I sought the strain along [100] under uniaxial stress at which the volume per atom of ZrHf3CN3 (Pm) reaches 11.77 Å³ within 0.01 Å³, using PBEsol calculations in VASP. Calculations can be carried out only at the following settings: 0, +0.8, +1.6 and +2.4 %.

The first run, at +2.4 %, gave 11.87 Å³. It is known that stretching a crystal usually gives it more volume. As my value so far was too high, I moved to +0.8 %, where the calculation gave 11.75 Å³.

Since the results at +0.8 % and +2.4 % bracket the target, I chose +1.6 %, which lies between them. It gave 11.81 Å³. No available setting reached the target. The neighbouring settings +0.8 % and +1.6 % gave results on either side of 11.77 Å³, but neither fell within the tolerance. The closer of the two was +0.8 %, with 11.75 Å³, and a linear interpolation between them places the target at about +1.07 %.